Target: a mean nearest-neighbour distance of 2.576 Å ± 0.008 Å, sought among 10 crystals that contain sulfur. Each candidate is a separate LDA calculation in CP2K. For reference, the mean atomic mass of every candidate is given below.

| candidate | structure | mean atomic mass (u) |
|---|---|---|
| MgVS2 | C2/m | 34.8 |
| Zn2CdS3 | Cmc2_1 | 56.6 |
| ZnCdSeS | P3m1 | 72.2 |
| ZrS2 | I4_1/amd | 51.8 |
| Y2CdS4 | spinel | 59.8 |
| CdPbSeS | Pmm2 | 107.7 |
| CdHgTeS | P3m1 | 118.2 |
| GeSnSb4Te5S3 | Pm | 100.9 |
| InAgSeS | I2_12_12_1 | 83.4 |
| Zr2Se3S | P3m1 | 75.2 |

Among crystals that contain sulfur, a higher mean atomic mass has mostly gone with a larger mean nearest-neighbour distance in earlier results. The search used this as a guide.

1. The first candidate is Zn2CdS3, with a mean nearest-neighbour distance of 2.336 Å.
2. As the result falls short of the target, the next candidate has a higher mean atomic mass. CdPbSeS (107.7 u) yields 2.621 Å.
3. Taking the last two results as points on a straight line places the target at a mean atomic mass near 99.6 u. With 100.9 u, GeSnSb4Te5S3 is the nearest remaining candidate. It gives 2.772 Å.
4. Contrary to the rule of thumb, GeSnSb4Te5S3 ended up further from the target. Evidently mean atomic mass is not all that counts. The search goes on. To bring the value down, a candidate with a lower mean atomic mass is needed. Y2CdS4, whose mean atomic mass is 59.8 u, gives 2.571 Å.

This crystal is therefore the one sought, and the search ends here.